The question addressed here is which strain along [100] under uniaxial stress brings the transverse strain of Ag4SbAs (P4mm) to 1.3 %, to within 0.1 %, and it is answered by a series of PBE calculations with VASP. Only the settings -3, -1.5, +1.5 and +3 % are admissible in the runs, which means that the search proceeds over these values alone.

The first run, at +1.5 %, gives −0.6 %. As the current result is too low and a crystal that is stretched in one direction usually shrinks across it, the search continues on the side this indicates, with −1.5 %. That run gives 0.6 %. The linear estimate from the last two runs places the target at roughly −3.2 %, so the next run is made at −3 %, the nearest setting available. It gives 1.3 %. The run at −3 % gives 1.3 %, which is within the tolerance, so the search is complete after three runs.

Below, the runs are listed one by one in the order in which they were made.

```
strain (%),transverse strain (%)
1.5,-0.6
-1.5,0.6
-3,1.3
```